Among 10 crystals of four elements, one with a minimum direct gap of 3.6 eV to within 0.1 eV is sought. Each candidate in turn is calculated with HSE06 in VASP 6.6.1. Relaxation of the crystal structures had been done with PBEsol before the present calculations. Below, each candidate is listed with its mean atomic mass, which is already known.

```
candidate   structure  mean atomic mass (u)
Y2VAlO7            Cm                  33.4
Al2GaAs2P        P3m1                  50.8
ScGaInN3         P3m1                  45.3
BaSn2PbO6      P4/mmm                  67.8
CsRbTeI6        F-43m                 123.0
KSr2AsCl2       P-6m2                  60.0
NaScTi2O6      P4/mmm                  26.0
Al2InSb2As      I-4m2                  81.2
SrTiFe2O6          R3                  34.3
KLaTi2O6         Pmm2                  37.0
```

Among crystals of four elements, a higher mean atomic mass has mostly gone together with a smaller minimum direct gap in earlier results, and the choice of candidates follows this trend.

Y2VAlO7 is taken first, with a result of 4.4 eV. To bring the value down, a crystal with a higher mean atomic mass is needed. Al2GaAs2P, with 50.8 u, gives 2.3 eV. A linear estimate from the last two results places the target near a mean atomic mass of 40.0 u. The closest remaining candidate is KLaTi2O6, at 37.0 u, which yields 3.5 eV. The value matches 3.6 eV within the tolerance, so this is the crystal sought.